We want the Young's modulus of AlSb (zinc blende) to be 76.0 GPa, within 1.0 GPa. The question is which share of Sb replaced by P gives this. Calculations with PET-OMAD-S in UPET answer it. A calculation is possible at 0, 25, 50, 75 and 100 %, but at no other setting.

At 75 %, the first calculation gives 94.3 GPa. This is too high. One run does not show which way to go. So a second run is made at 50 %. It gives 85.5 GPa. Draw a straight line through the last two results. It meets the target near 23 %. We run at 25 %, the closest setting. The result is 75.8 GPa. The result lies within the tolerance. We are done after three runs.

For reference, the runs are listed below in the order in which they were made.

| share replaced (%) | Young's modulus (GPa) |
|---|---|
| 75 | 94.3 |
| 50 | 85.5 |
| 25 | 75.8 |